The question is which of 14 crystals that contain phosphorus comes within 0.10 eV of a band gap of 1.74 eV. Calculations with revPBE+D3(BJ) in CP2K 2026.2 check one candidate at a time. These calculations use structures relaxed earlier with PBEsol.

Already known for each candidate is the mean atomic mass, listed here:

| candidate | mean atomic mass (u) |
|---|---|
| AlGa2In2P5 (R3m) | 55 |
| Al2B3As3P2 (Cm) | 37 |
| Ga3P2N (Cmc2_1) | 48 |
| AlGa3P2N2 (Cmm2) | 41 |
| Si2As3PO14 (P1) | 27 |
| Si2Bi3PO14 (P1) | 47 |
| CaHgP (P-62m) | 91 |
| GaP (wurtzite) | 50 |
| AlGa5PN5 (P3m1) | 40 |
| GaAlP2 (Pmc2_1) | 40 |
| SrPCl (I4mm) | 51 |
| BPO4 (C2) | 18 |
| AlIn4Sb2P3 (Cm) | 82 |
| AlP (zinc blende) | 29 |

Among crystals that contain phosphorus, earlier results show that a higher mean atomic mass mostly goes with a smaller band gap. This guides the choice.

The first calculation treats AlIn4Sb2P3 and yields 0.00 eV.

Since the value is too low, we choose SrPCl, whose mean atomic mass is lower at 51 u. Its result is 0.00 eV.

The value is too low. Next comes BPO4, with a lower mean atomic mass of 18 u, and it gives 3.75 eV.

A linear estimate points to a mean atomic mass of roughly 36 u. The closest remaining candidate is Al2B3As3P2, with 37 u. It yields 0.19 eV.

By a straight line through the last two results, the target lies near a mean atomic mass of 29 u. Closest among those left is AlP with 29 u, and it gives 1.70 eV.

The value falls within the tolerance, which makes this the crystal the search looks for.